### The volume per atom of InP (wurtzite) as a function of strain along [11-20] under uniaxial stress

To pin down the strain along [11-20] under uniaxial stress at which InP (wurtzite) had a volume per atom of 25.458 Å³, within 0.010 Å³, a series of r2SCAN runs was made in the unnamed plane-wave code. Only a fixed set of settings was available for the simulations: -2.4, -1.6, -0.8 and 0 %.

A first calculation at 0 % yielded 25.760 Å³. The value so far was too high. Since stretching a crystal usually gives it more volume, the next run used −1.6 %, which gave 25.564 Å³. A linear estimate from the last two runs put the target near −2.47 %, so the run was made at −2.4 %, the closest setting available. It gave 25.462 Å³. With that, the target of 25.458 Å³ was met, and the search stopped.